Searching crystals that contain chlorine for a target formation energy

Which of 14 crystals that contain chlorine has a formation energy of -0.289 eV/atom, within 0.070 eV/atom? The formation energy is determined for one candidate at a time with VASP using PBEsol. Previous calculations have established the volume per atom for each candidate, and the table that follows gathers these results.

```
candidate,structure,volume per atom (Å³)
Cs2WBr3Cl3,R3m,31.03
Ba2AsCl,R-3m,35.09
AuCl,I4_1/amd,24.59
Cs3BrCl2,Immm,42.92
Na3Ca2Cl7,I4/mmm,28.51
CsK2NaCl4,Amm2,31.68
Cs4IClF2,P4/mbm,35.47
LiAg2Cl6,P321,21.25
K4I3Cl,Im-3m,35.42
Rb2LiRhCl6,P-3m1,24.87
BaSrBiCl,P4/mmm,36.87
CrP4H12ICl2,C2/m,17.75
Cs2LiInCl4,P4mm,34.26
FePCl,Pmn2_1,14.37
```

The choice of candidates was guided by earlier results for crystals that contain chlorine, in which a larger volume per atom is mostly accompanied by a lower formation energy.

Calculated first, Ba2AsCl has a formation energy of -1.730 eV/atom.

Since the target is undershot, the next candidate is CrP4H12ICl2, whose volume per atom is smaller at 17.75 Å³, and it returns -0.261 eV/atom.

The crystal thus satisfies the requirement, and the search concluded after two runs.